Which of 16 crystals that contain nitrogen has an elastic constant C12 of 189.0 GPa, within 7.0 GPa? The elastic constant C12 is calculated for one candidate at a time with PET-OMat-S in UPET 0.3.1.

The volume per atom of each candidate, known from earlier calculations, is listed below.

| candidate | volume per atom (Å³) |
|---|---|
| TiTaN (P3m1) | 12.96 |
| Ti2VCN2 (I4/mmm) | 9.48 |
| HfNbN (P4/nmm) | 14.24 |
| Zr3TiN4 (Pm-3m) | 11.61 |
| Ti3InN4 (Pm-3m) | 10.51 |
| AlGa2PN2 (I-4m2) | 13.93 |
| TaNbGa2N4 (P-6m2) | 10.34 |
| TaVN2 (P-6) | 10.59 |
| Y2AsN (P3m1) | 24.83 |
| HfTaNbN3 (I4mm) | 11.25 |
| Zr2Hf2CN3 (P-6m2) | 12.72 |
| Ti3CN (R-3) | 11.65 |
| Ga3P2N (P3m1) | 17.75 |
| GaIn2As2N (P3m1) | 22.80 |
| NbVN2 (P3m1) | 12.18 |
| Hf2Cr3N5 (I4/mmm) | 10.28 |

Earlier results for crystals that contain nitrogen show that those with a larger volume per atom mostly have a lower elastic constant C12, which guides the choice of candidates.

Ga3P2N is taken first and gives 52.2 GPa. To raise the result, Ti2VCN2, with a smaller volume per atom of 9.48 Å³, is calculated next: 191.4 GPa. This crystal is therefore the one sought, and the search ends.